**Search for the biaxial strain in the (010) plane at which HfTiNb2O8 (Cmm2) reaches a target volume per atom**

The target is a volume per atom of 11.721 Å³ for HfTiNb2O8 (Cmm2), with an accepted deviation of 0.060 Å³. The required biaxial strain in the (010) plane is found from a series of PBEsol calculations in SIESTA 5.4.2. No setting other than 0, +1.5, +3 and +4.5 % can be used in a run.

A first calculation at 0 % yields 11.606 Å³. Because stretching a crystal usually gives it more volume and the current value is too low, +3 % is chosen for the next run. It yields 12.168 Å³. With the target between the values found at 0 % and +3 %, the search continues at +1.5 %, where the result is 11.888 Å³. The search ends without a match. Between 0 % and +1.5 %, which are neighbours among the available settings, the target of 11.721 Å³ is crossed, yet both results fall outside the tolerance. 0 % comes closest, giving 11.606 Å³. Linear interpolation places the target at about +0.6 %.

For reference, all runs are tabulated below in order of execution.

```
strain (%)  volume per atom (Å³)
0                         11.606
3                         12.168
1.5                       11.888
```